Here the question was which of 14 crystals that contain zinc reaches a width of the top valence band of 0.44 eV, to within 0.10 eV. The candidates were done one after another with PBEsol in the unnamed code.

Previous calculations provide the shortest interatomic distance of all candidates, as follows:

```
candidate     structure  shortest distance (Å)
ZnSiP2     chalcopyrite                  2.255
ZnSe        zinc blende                  2.439
ZnSnO3              R-3                  2.024
ZnS         zinc blende                  2.319
ZnCu2GeS4           I-4                  2.256
Zn2SnO4          spinel                  1.982
ZnGeAs2    chalcopyrite                  2.436
ZnTe        zinc blende                  2.627
ZnSnN2           Pna2_1                  2.035
ZnSnP2     chalcopyrite                  2.360
ZnO            wurtzite                  1.969
InGaZnO4            R3m                  1.914
ZnF2             rutile                  2.027
ZnGeP2     chalcopyrite                  2.334
```

Earlier results for crystals that contain zinc show that those with a larger shortest interatomic distance mostly have a larger width of the top valence band. That gives a sensible way to choose which candidate to try.

I started with ZnTe, which gives 2.71 eV. The result is above the target. I therefore moved to a crystal with a smaller shortest interatomic distance, namely ZnSnN2 (2.035 Å), which gives 1.21 eV. The value is too high. Going to a smaller shortest interatomic distance leads to InGaZnO4 at 1.914 Å, which gives 0.50 eV. This crystal is the answer, since its result is within the tolerance of the target.